### Which of the crystals of space group P3m1 has the required minimum direct gap

Among 12 crystals of space group P3m1, we seek one whose minimum direct gap is 0.71 eV, to within 0.09 eV. Each candidate is calculated in turn with PBE, using GPAW. The table below lists the volume per atom of the candidates, as obtained in earlier calculations.

| candidate | volume per atom (Å³) |
|---|---|
| Mg8SeS7 | 23.5 |
| SiC3 | 8.2 |
| AlIn2P3 | 24.4 |
| Zn3HgTe4 | 31.0 |
| CdZnS2 | 22.9 |
| Al2InBN4 | 10.8 |
| Sr3GeSe | 36.3 |
| Al5InP6 | 21.8 |
| Al4SbAs2P | 24.4 |
| Na2CuBr2Cl | 23.4 |
| Y2CdSe4 | 34.1 |
| LaYS3 | 25.2 |

Among crystals of space group P3m1, a larger volume per atom has mostly gone together with a smaller minimum direct gap in earlier results. We use this tendency to choose among the candidates.

The first candidate is AlIn2P3. Its minimum direct gap comes out as 1.07 eV. The value lies above the target, which points to a crystal with a larger volume per atom. For LaYS3, with 25.2 Å³, the result is 2.25 eV. The result for LaYS3 does not follow the expected tendency, moving away from the target. We conclude that the volume per atom is not all that counts and carry on. As the result is too high, we proceed to Sr3GeSe, whose volume per atom of 36.3 Å³ is larger. The calculation gives 0.67 eV. The result matches the target of 0.71 eV within the tolerance, so this is the crystal we were looking for.